To find the number of layers that gives SnSe (Pnma) an electron affinity of 3.75 eV (within 0.02 eV), I ran VASP with rev-vdW-DF2 at several settings. We can only run it at 1, 2, 3 and 4 layers.

I started at 1 layer. That gave 3.56 eV. The first run used a setting at one end of the range, and its value was too low. So only settings on one side are left. Next I tried 3 layers. It gives 3.80 eV.

The target lies between the results at 1 layer and 3 layers. So I tried 2 layers, which lies between them. It gave 3.74 eV. This lies within the tolerance of the target. The search took three runs.